This section looks for the share of Se replaced by S that gives Ag4TeSe5 (I4/m) a density of 6.7 g/cm³, within 0.1 g/cm³. All runs use PBEsol in VASP 6.6.1. Calculations are available only at 0, 40, 60, 80 and 100 %.

The first run is at 40 %. It gives 7.2 g/cm³. The value so far is above the target. The direction of change is not yet known. A second run at 60 % gives 7.0 g/cm³.

The value moved toward the target but did not reach it. A run further on, at 100 %, gives 6.5 g/cm³. A linear estimate gives about 84 %. The run is made at 80 %, as close as the settings allow. The result is 6.7 g/cm³. The target of 6.7 g/cm³ is reached within the tolerance. The search ends after four runs.